**Finding the share of In replaced by Al that gives GaIn3N4 (Pm) a target mean nearest-neighbour distance**

This section determines the share of In replaced by Al for which GaIn3N4 (Pm) attains a mean nearest-neighbour distance of 1.94 Å, to within 0.01 Å, using PBEsol calculations in VASP. Runs can be carried out only at 0, 33.3, 50, 83.3 and 100 %, so the answer has to be found among these settings.

Starting at 0 %, the calculation returns 2.05 Å.

With the first run at an extreme setting and its value too high, all remaining choices lay on one side. Of these, 33.3 % was taken next. Its result was 1.97 Å.

A linear estimate from the last two points puts the target at roughly 46 %. The next run is therefore made at 50 %, the nearest available setting, and gives 1.94 Å.

The value now agrees with the target of 1.94 Å within the tolerance, and the search is complete after three runs.